For InCuSe2 (I-42d), the biaxial strain in the (001) plane is sought at which the maximum zone-centre phonon frequency without LO shift comes to 209.9 cm⁻¹ within 0.6 cm⁻¹. The runs use PET-OMat-S+D3(BJ) in UPET. Calculations are available only at the following settings: -1.5, -0.75, 0, +0.75 and +1.5 %.

Starting at -0.75 %, the value comes out as 215.1 cm⁻¹. The result lies above the target, and one run cannot show which way to move. The run at 0 % gives 212.3 cm⁻¹.

A linear estimate from the last two runs points to about +0.64 %. The closest setting available is +0.75 %, which gives 209.5 cm⁻¹. With this value inside the tolerance, the search is complete after three runs.

The table lists each of these runs in sequence.

| strain (%) | max. phonon at Γ, no LO shift (cm⁻¹) |
|---|---|
| -0.75 | 215.1 |
| 0 | 212.3 |
| 0.75 | 209.5 |